### Going through films that contain arsenic to match an ionisation energy

Which of 12 films that contain arsenic has an ionisation energy of 5.125 eV, within 0.030 eV? To find out, we run WC calculations in SIESTA, one candidate per run. Just so it's clear where the structures come from, they had been relaxed with PBE beforehand, not with the method used for these values. So we start from what earlier calculations give for the band gap of each candidate:

```
candidate           crystal structure    film  band gap (eV)
Al2In3As2P3(11-20)                R3m   8.3 Å            1.3
ZnGeAsP(11-20)                    R3m   4.0 Å            1.1
GaAlAs2(11-20)                    R3m   4.1 Å            1.8
AgBiAsI(11-20)                   P3m1   8.5 Å            0.6
AlInBAs3(11-20)                  P3m1   7.9 Å            0.9
Ga2InAs3(11-20)                  P3m1   6.3 Å            0.4
Rb3As(0001)                  P6_3/mmc   5.4 Å            0.3
GaIn2As2N(100)                   Imm2   3.9 Å            1.5
AlBSbAs(11-20)                    R3m   3.9 Å            1.2
Ga2AsP(11-20)                     R3m   6.0 Å            0.4
In6Sb3AsP2(10-10)                P31m  13.4 Å            0.5
Ga4InAs5(100)                    Imm2   8.3 Å            1.1
```

Because earlier results for films that contain arsenic show a larger band gap mostly paired with a higher ionisation energy, the band gap guides which candidate to try. The first candidate is GaIn2As2N(100), and it gives 5.282 eV. That is too high, so a crystal with a smaller band gap comes next: Al2In3As2P3(11-20), with a band gap of 1.3 eV. It gives 5.198 eV. The value is too high. A crystal with a smaller band gap is taken next, AlBSbAs(11-20) (1.2 eV), and gives 5.106 eV. So this is the crystal we were looking for.